Screening films with (10-10) faces for a chosen value of surface energy

Using PET-OMAD-S in UPET 0.3.1, we calculate the surface energy of 12 films with (10-10) faces one at a time until one reaches 1.871 J/m², within 0.070 J/m². The following table gives the mean nearest-neighbour distance of every candidate, as found in earlier calculations.

<table>
<tr><th>candidate</th><th>crystal structure</th><th>film</th><th>mean nearest-neighbour distance (Å)</th></tr>
<tr><td>BP(10-10)</td><td>wurtzite</td><td>5.5 Å</td><td>1.8706</td></tr>
<tr><td>Ta2NbN3(10-10)</td><td>P-62m</td><td>13.3 Å</td><td>2.1567</td></tr>
<tr><td>TiPdGe(10-10)</td><td>P-62m</td><td>9.5 Å</td><td>2.5256</td></tr>
<tr><td>CuAu2Sn3(10-10)</td><td>P-3m1</td><td>3.7 Å</td><td>2.6586</td></tr>
<tr><td>Pb3Te2Se(10-10)</td><td>P-3m1</td><td>3.9 Å</td><td>2.9125</td></tr>
<tr><td>WN(10-10)</td><td>wurtzite</td><td>5.0 Å</td><td>1.9271</td></tr>
<tr><td>Zr2AlC(10-10)</td><td>P6_3/mmc</td><td>14.2 Å</td><td>2.4080</td></tr>
<tr><td>ZrMo2N3(10-10)</td><td>P6_322</td><td>13.0 Å</td><td>2.1395</td></tr>
<tr><td>Li3YBi2(10-10)</td><td>P-3m1</td><td>16.1 Å</td><td>2.8303</td></tr>
<tr><td>Hf2S(10-10)</td><td>P6_3/mmc</td><td>5.9 Å</td><td>2.5164</td></tr>
<tr><td>BaAu5(10-10)</td><td>P6/mmm</td><td>8.0 Å</td><td>2.8132</td></tr>
<tr><td>ZrAl2(10-10)</td><td>P6_3/mmc</td><td>4.6 Å</td><td>2.7126</td></tr>
</table>

Among films with (10-10) faces, a larger mean nearest-neighbour distance has mostly gone together with a lower surface energy in earlier results. This trend, which we apply only within films with (10-10) faces, guides our choice. Beginning with BaAu5(10-10), we find a surface energy of 1.062 J/m². That is too low, so the next candidate should have a smaller mean nearest-neighbour distance: Zr2AlC(10-10), with 2.4080 Å, which gives 2.192 J/m². A straight line through the last two results puts the target at a mean nearest-neighbour distance of about 2.5231 Å. Of the candidates left, TiPdGe(10-10) comes nearest with 2.5256 Å, and it gives 1.885 J/m². For TiPdGe(10-10) we obtain 1.885 J/m², close enough to 1.871 J/m², so the search is complete after three runs.